Screening crystals that contain manganese for a chosen shear modulus

I look among 9 crystals that contain manganese for one with a shear modulus of 75.25 GPa, to within 2.00 GPa. Each candidate is calculated in turn with PET-OMat-S in UPET.

I collect the mean nearest-neighbour distance of each candidate from earlier calculations in the table below.

| candidate | structure | mean nearest-neighbour distance (Å) |
|---|---|---|
| Mn3ZnTe4 | P-3m1 | 2.8547 |
| Mn3Fe3Sn2 | P4mm | 2.6787 |
| MnCo2RuGe2 | P-3m1 | 2.4766 |
| Mn3RuS8 | R-3 | 2.2654 |
| Mn4FeRh7Si4 | P-43m | 2.5420 |
| MnCd3Te4 | P-43m | 2.7867 |
| Mn2NiAu | P4/mmm | 2.5991 |
| Mn2Fe2N | Cmmm | 1.8979 |
| ZrMnOsW | I-4m2 | 2.7288 |

For crystals that contain manganese, earlier results suggest that the shear modulus is mostly lower where the mean nearest-neighbour distance is larger. I pick candidates on that basis. The first crystal I calculate is Mn4FeRh7Si4, with a shear modulus of 60.87 GPa. Too low, so next a crystal with a smaller mean nearest-neighbour distance: MnCo2RuGe2, at 2.4766 Å. It gives 73.81 GPa. This crystal meets the target of 75.25 GPa, and the search is over.